# On the pressure required for a given lattice parameter a of CuAsBr4 (C2/m)

At what pressure does the lattice parameter a of CuAsBr4 (C2/m) reach 12.18 Å, to within 0.02 Å? This question is addressed here by calculations with PBE+D3 in CP2K. The set of settings at which calculations were possible is limited to 0, 0.5, 1 and 1.5 GPa.

At 1.5 GPa, the initial run yields 12.09 Å.

At this stage the result is too low. It is known that pressure usually shortens the lattice parameters, and the search therefore moves to 1 GPa. This setting gives 12.19 Å. This lies within the tolerance around the target of 12.18 Å, and the search ends after two runs.